For TaPb2BiO6 (C2/m) I look for the biaxial strain in the (100) plane that brings the minimum direct gap to 3.971 eV, give or take 0.005 eV, using GLLB-SC in GPAW 26.7.0. Structure relaxation was done earlier, with PBEsol. My calculations are restricted to -3, -2, -1 and 0 %, so the answer has to come from those runs.

The first setting I try is -2 %. Result: 3.961 eV. Too low. With a single run I cannot tell the direction, so I make a second run at -3 %, which gives 3.873 eV. Wrong direction. Next run at -1 %, on the other side: 3.988 eV. No setting reaches 3.971 eV within the tolerance. The neighbouring settings -2 % and -1 % give results on either side of it, but neither is close enough. The closest is -2 %, at 3.961 eV. A straight line between the two results reaches 3.971 eV at about -1.6 %.

Table of all runs so far, in the order made:

| strain (%) | minimum direct gap (eV) |
|---|---|
| -2 | 3.961 |
| -3 | 3.873 |
| -1 | 3.988 |